**Bulk modulus of Ag2GeS3 (Cmc2_1) as a function of share of Ag replaced by Na**

Goal: find the share of Ag replaced by Na at which the bulk modulus of Ag2GeS3 (Cmc2_1) equals 41 GPa to within 1 GPa. Method: MACE-MPA-0 calculations in MACE. For this question, the set of allowed settings is fixed: 25, 50, 75 and 100 %.

The first setting tried is 75 %, which gives 30 GPa.

The value is below the target. With only one run we cannot tell which way to move, so we try 50 %. The result is 35 GPa.

A linear estimate from the last two runs puts the target near 20 %. We use the closest available setting, 25 %. It gives 41 GPa.

This result is within the tolerance, and the search ends after three runs.